Target minimum direct gap among crystals that contain magnesium

Among 13 crystals that contain magnesium, the workflow seeks one with a minimum direct gap within 0.20 eV of 5.44 eV, calculating the minimum direct gap with PBEsol in GPAW 26.7.0 for one candidate at a time. Structure relaxation was done separately, with LDA. The mean atomic mass is available for all candidates beforehand:

\begin{tabular}{lr}
\hline
candidate & mean atomic mass (u) \\
\hline
Mg6ZnCdO8 (Cmmm) & 28 \\
MgSiO3 (C2/m) & 20 \\
Mg2HfGeO6 (R3) & 40 \\
Mg2SeS (P3m1) & 40 \\
MgZnO2 (P3m1) & 30 \\
MgZnO2 (Cm) & 30 \\
MgHgSe2 (R3m) & 96 \\
Mg3SeS2 (P-3m1) & 36 \\
MgSn2O4 (Imma) & 47 \\
CaMgSi2O6 (C2/c) & 22 \\
Mg6ZnCdSe8 (Cmmm) & 60 \\
MgPbS2 (R3m) & 74 \\
MgZn2CdO4 (Pm) & 41 \\
\hline
\end{tabular}

For crystals that contain magnesium, the minimum direct gap is mostly smaller where the mean atomic mass is higher, according to earlier results. The next candidate is chosen on this basis.

Starting with MgPbS2, the result is 1.62 eV. The result lies below the target, so the search moves to a lower mean atomic mass. CaMgSi2O6, at 22 u, gives 5.32 eV. This crystal is the one sought, and the search ends.